Let's find which of 9 crystals of space group Cm reaches an effective electron mass of 0.24 mₑ, within 0.01 mₑ. The effective electron mass of each candidate comes from r2SCAN in the unnamed code, one at a time. One thing to keep in mind: the structures were relaxed beforehand with a different method, PBE. Each candidate's minimum direct gap is already known from earlier calculations, and the table shows them.

| candidate | minimum direct gap (eV) |
|---|---|
| Al3In2BN6 | 2.11 |
| Lu2TaPO8 | 3.80 |
| Ga2SiGeO7 | 3.15 |
| HfGe2SnO8 | 3.10 |
| Al2SiGeO7 | 4.17 |
| In2SiGeO7 | 2.86 |
| Ga3InO6 | 2.32 |
| Cd5Se2S3 | 1.19 |
| AlGa2In3N6 | 0.92 |

So for crystals of space group Cm, the earlier results suggest a rule: when the minimum direct gap is larger, the effective electron mass is mostly larger too. We use that to pick candidates.

Let's begin with AlGa2In3N6. Its effective electron mass is 0.11 mₑ.

The result is below the target, so we pick a crystal with a larger minimum direct gap, namely Al3In2BN6 at 2.11 eV, and get 0.24 mₑ.

This is close enough to the target of 0.24 mₑ, so the search can stop with this crystal.